## Finding the pressure at which SiSn (I-4m2) reaches the wanted lattice parameter c

You want to know what pressure brings the lattice parameter c of SiSn (I-4m2) to 2.954 Å, give or take 0.005 Å. I find out with LDA in SIESTA. Keep in mind that the setup allows 0, 2, 4 and 6 GPa and nothing else.

My first run is at 4 GPa. It gives 2.939 Å. So far the value comes out too low. I choose 0 GPa next because pressure usually shortens the lattice parameters, and it gives 2.997 Å. The target sits between what 0 GPa and 4 GPa give. I run 2 GPa, between them, which gives 2.966 Å. Although 2.954 Å falls between the results for the neighbouring settings 2 GPa and 4 GPa, neither of them comes within the tolerance, so the search ends without a match. Of the two, 2 GPa comes closest with 2.966 Å, and interpolating linearly between them puts the target near 2.9 GPa.